The aim was to find the biaxial strain in the (0001) plane at which ScGaBi2O6 (R-3) has a band gap of 2.63 eV, to within 0.01 eV, using PBEsol calculations in VASP 6.6.1. The available runs are restricted to -3, -2, -1 and 0 %, and intermediate settings were not computed.

At −1 %, the starting point, the result is 2.61 eV. As the result is too low and the direction is not yet known, a second run at −3 % followed, giving 2.45 eV. That step went the wrong way, so we moved to 0 %, on the other side, which gives 2.64 eV. That is close enough to the target, 2.63 eV, and the search stops here after three runs.